Among films with (010) faces that contain silicon: a crystal with a specified work function

Calculations with PBE in VASP are run on one candidate at a time to find which of 12 films with (010) faces that contain silicon has a work function of 4.58 eV, within 0.05 eV.

The mean nearest-neighbour distance of each candidate, from earlier calculations, is listed below.

```
candidate        crystal structure                     film  mean nearest-neighbour distance (Å)
SiC(010)                        Cm                    7.0 Å                                1.709
ZrHfCo4Si4(010)               C2/m                    3.7 Å                                2.318
TiSi(010)                     Cmmm                   12.5 Å                                2.633
Ni2SiGe(010)                Pmn2_1                   10.8 Å                                2.331
Si5SnC2(010)                    Cm                    5.4 Å                                2.019
TiSi2(010)                       –  10 Å, Si at the surface                                2.523
HfPtSi2(010)                Pmc2_1                   13.6 Å                                2.543
TiIrSi2(010)                Pmc2_1                    4.7 Å                                2.442
ScNiSi(010)                   Pnma                    6.0 Å                                2.466
CoCuSi2(010)                Pmn2_1                    5.2 Å                                2.321
PtW2Si2Ge(010)                   –   8 Å, Pt at the surface                                2.634
W3Si5Ge(010)                  Fmm2                   13.8 Å                                2.556
```

Earlier results suggest that, within films with (010) faces that contain silicon, the work function is mostly smaller where the mean nearest-neighbour distance is larger. This informs the next choice.

A first calculation, for SiC(010), gives 4.73 eV.

That is too high. The next candidate has a larger mean nearest-neighbour distance: ZrHfCo4Si4(010) (2.318 Å), which gives 4.66 eV.

Above target. Next is Ni2SiGe(010), whose mean nearest-neighbour distance is larger, at 2.331 Å. It returns 4.66 eV.

As the value is above the target, TiIrSi2(010) is chosen next for its larger mean nearest-neighbour distance of 2.442 Å. It yields 4.78 eV.

The result for TiIrSi2(010) moved away from the target, against the rule of thumb, so the mean nearest-neighbour distance is not all that counts. The search continues. As the value is above the target, W3Si5Ge(010) is chosen next for its larger mean nearest-neighbour distance of 2.556 Å. It yields 4.36 eV.

The straight line through the two latest results meets the target at a mean nearest-neighbour distance near 2.496 Å. The next candidate, TiSi2(010) (2.523 Å), returns 4.61 eV.

Close enough to 4.58 eV, so this crystal is the one looked for.